LDA calculations in PySCF are used to find, among 10 crystals of the CdI2 type, one with a Fermi velocity of 4.82 ×10⁵ m/s. A result within 0.08 ×10⁵ m/s counts as a match. Candidates are calculated one by one. The crystal structures had been relaxed with PBE+D3(BJ) before these calculations.

Known values of mean atomic mass for the candidates:

| candidate | mean atomic mass (u) |
|---|---|
| NbSe2 | 84 |
| RhSe2 | 87 |
| HfTe2 | 145 |
| RuS2 | 55 |
| NbS2 | 52 |
| WS2 | 83 |
| PdS2 | 57 |
| MoS2 | 53 |
| TaS2 | 82 |
| SnTe2 | 125 |

Within crystals of the CdI2 type, the Fermi velocity is mostly higher where the mean atomic mass is higher. Earlier results show this trend. It guides which candidate comes next.

The first run is for HfTe2. Its Fermi velocity is 5.23 ×10⁵ m/s. Above the target. The search turns to SnTe2, whose mean atomic mass is 125 u, a lower value. Its result is 9.38 ×10⁵ m/s. SnTe2 did not behave as the rule of thumb expects. Its result went further from the target. So the mean atomic mass alone does not decide. To bring the value down, NbS2 is taken next, since its mean atomic mass is lower (52 u). The result is 4.81 ×10⁵ m/s. The crystal meets the target. No further candidates are needed.